At what strain along [100] under uniaxial stress is the uniaxial stress of Sr2HfTiO6 (P4/mmm) equal to 2.7 GPa, within 0.3 GPa? r2SCAN calculations in VASP 6.6.1 give the answer. Runs are possible only at the following settings: -1, -0.5, +0.5 and +1 %.

The first run, at -1 %, gives -2.8 GPa.

The current value is too low. It is known that more stretching needs more tensile stress. This points to +0.5 %, and the run there gives 1.4 GPa.

The last two results, joined by a straight line, hit the target at about +0.96 %. A run at +1 %, the nearest setting, gives 2.7 GPa.

Close enough to the target. Search finished after three runs.